At what share of Lu replaced by Y does the lattice parameter a of LuZrHf2 (P-6m2) reach 3.2807 Å, within 0.0010 Å? Calculations with MACE-MPA-0 in MACE answer this. Only 0, 25, 50, 75 and 100 % can be used as settings.

The search starts at 100 %. The result there is 3.2907 Å. The first run sat at the edge of the available settings. It came out too high. Settings on only one side are left to try. The run with 75 % gives 3.2868 Å. A linear estimate from the last two runs puts the target near 36 %. The run is made at 25 %, the closest available setting. The result is 3.2753 Å. By a straight line through the last two results, the target lies at about 48 %. 50 % is the nearest setting that can be used. It gives 3.2811 Å. That meets the target. The answer is 50 %, with 3.2811 Å.